At which biaxial strain in the (0001) plane does the in-plane stress of CsTlPb2F6 (R3) reach -0.214 GPa, within 0.040 GPa? We answer this with calculations using PBE in VASP. The available settings are -1, -0.5, +0.5 and +1 %. Values between them cannot be run.

At +0.5 %, the first run gives 0.226 GPa. The next run uses -0.5 % and gives -0.225 GPa. This choice follows from two facts: the value so far is too high, and more stretching needs more tensile stress. This lies within the tolerance around the target, and the search is complete after two runs. Exactly -0.214 GPa would lie at about -0.476 %, by interpolation between the runs.